The task is to find the pressure giving AlCo (CsCl type) a maximum zone-centre phonon frequency without LO shift of 381.2 cm⁻¹, to within 2.0 cm⁻¹. Runs are done with LDA in CP2K 2026.2. Runs are possible only at 0, 3, 6, 9 and 12 GPa.

At 3 GPa, the first run gives 356.0 cm⁻¹. This is too low, and one run does not show which way to go, so a second run follows at 0 GPa. It gives 347.3 cm⁻¹. A straight line through the last two runs reaches the target at about 11.7 GPa. The nearest available setting, 12 GPa, gives 379.9 cm⁻¹. The target, 381.2 cm⁻¹, is met within tolerance. Search complete.